# Searching crystals of space group Immm that contain carbon for a given Debye temperature

Here's the question. We have 8 crystals of space group Immm that contain carbon. Which one has a Debye temperature of 840 K, within 10 K? We calculate the Debye temperature with PET-OMAD-S in UPET, one candidate at a time. Earlier calculations gave the volume per atom for every candidate. The table lists them.

| candidate | volume per atom (Å³) |
|---|---|
| Zr3Hf2C2N3 | 12.0 |
| ZrHf2C3 | 12.4 |
| TiNb2C3 | 10.7 |
| Ta6VC7 | 10.7 |
| Ti3CN2 | 9.5 |
| KC | 25.5 |
| Ti3C2N | 9.7 |
| Ti2Nb3CN4 | 10.2 |

We look at earlier results for crystals of space group Immm that contain carbon. Those with a larger volume per atom mostly show a lower Debye temperature. So we choose with that in mind.

The first run is Ta6VC7, and it gives 519 K. That's below the target. We go for a smaller volume per atom: Ti3CN2, with 9.5 Å³. Result: 914 K. From the last two points, a straight line gives a volume per atom of roughly 9.7 Å³. Ti3C2N is closest among the rest, at 9.7 Å³. We get 888 K. That's above the target. We go for a larger volume per atom: Ti2Nb3CN4, with 10.2 Å³. Result: 687 K. Here is where the search stands after four runs. Going by the results and the rule that guided us, the crystal we want should have a volume per atom between 9.7 Å³ and 10.2 Å³. No candidate left to try sits in that window. The closest result was for Ti3C2N, with 888 K.